To find an electron affinity of 4.03 eV within 0.03 eV among 9 films that contain phosphorus, candidates are calculated one at a time with rSCAN in VASP. All crystal structures were relaxed beforehand with PBEsol. Values of band gap for all candidates, taken from earlier calculations, are as follows.

```
candidate        crystal structure    film  band gap (eV)
Al2PN(11-20)                  P3m1   5.2 Å            1.8
AlGaSbP(11-20)                 R3m   8.2 Å            1.1
Al5As2P3(100)                 Imm2   7.9 Å            1.6
Ga2AsP(010)                     Cm  17.6 Å            1.4
Al2SbP(11-20)                  R3m   4.1 Å            2.1
AlInP2(11-20)                  R3m   8.0 Å            1.7
Al2AsP(11-20)                  R3m  11.8 Å            1.4
Ga3In2P5(11-20)                R3m   5.9 Å            0.7
NaLi5P2(11-20)                P3m1  10.8 Å            1.5
```

For films that contain phosphorus, earlier results indicate that the electron affinity is mostly smaller where the band gap is larger. This guides the choice.

For the first candidate, Al2AsP(11-20), the electron affinity is 4.45 eV.

Being too high, the result calls for a larger band gap. AlInP2(11-20), with 1.7 eV, gives 4.12 eV.

From the last two results, a straight line suggests a band gap of about 1.8 eV. Al2PN(11-20), with 1.8 eV, is nearest among the rest and gives 3.82 eV.

The search ended with no match. The guiding rule and the results so far place the band gap of the wanted crystal between 1.7 eV and 1.8 eV. No untried candidate lies in this interval. Closest result: AlInP2(11-20), with 4.12 eV.